I searched for the pressure that gives ZrTiS4 (P-3m1) a minimum optical phonon frequency of 38.36 cm⁻¹, accepting a deviation of 0.50 cm⁻¹. All runs used r2SCAN+D3(BJ) with the unnamed code. Calculations can only be run at the following settings: 0, 0.5, 1, 1.5 and 2 GPa.

At 0 GPa, the calculation gives 32.80 cm⁻¹.

An extreme setting was used first, and the value it produced is too low. The remaining options are all on one side, so the next run is at 0.5 GPa, with the result 35.76 cm⁻¹.

A straight line through the last two runs reaches the target at about 0.94 GPa. The nearest available setting is 1 GPa, which gave 38.37 cm⁻¹.

This meets the target within the tolerance. The search is complete after three runs.

For completeness, the runs are listed here in the order in which they were done.

| pressure (GPa) | min. optical phonon at Γ (cm⁻¹) |
|---|---|
| 0 | 32.80 |
| 0.5 | 35.76 |
| 1 | 38.37 |